### A search over crystals with the spinel structure that contain oxygen for a given shear modulus

The question here is which of 13 crystals with the spinel structure that contain oxygen has a shear modulus of 70 GPa, within 1 GPa. The shear modulus is calculated with MACE-MPA-0 in MACE 0.3.16, one candidate at a time. Here is the mean nearest-neighbour distance of each candidate, as known from earlier calculations:

| candidate | mean nearest-neighbour distance (Å) |
|---|---|
| MnGa2O4 | 2.040 |
| In2CdO4 | 2.217 |
| HfZn2O4 | 2.027 |
| TiNi2O4 | 1.924 |
| MgCo2O4 | 1.956 |
| ZnIn2O4 | 2.098 |
| MgCr2O4 | 2.001 |
| Cd2SnO4 | 2.099 |
| In2CuO4 | 2.098 |
| Sc2CdO4 | 2.146 |
| MgRh2O4 | 2.043 |
| Al2CuO4 | 1.937 |
| MgIr2O4 | 2.051 |

Earlier results for crystals with the spinel structure that contain oxygen show that those with a larger mean nearest-neighbour distance mostly have a lower shear modulus, so I used that to guide the choice.

I started with Sc2CdO4, which gave 50 GPa. Too low, so the search moved to a smaller mean nearest-neighbour distance. The next candidate, MgIr2O4 with 2.051 Å, gave 5 GPa. With MgIr2O4, the result went the wrong way, which shows that the mean nearest-neighbour distance doesn't decide everything. I continued the search. Since the result is below the target, I moved to a smaller mean nearest-neighbour distance and took Al2CuO4 (1.937 Å), which gave 70 GPa. That matches the target of 70 GPa within the tolerance, so this is the crystal I was looking for. It took three runs to find it.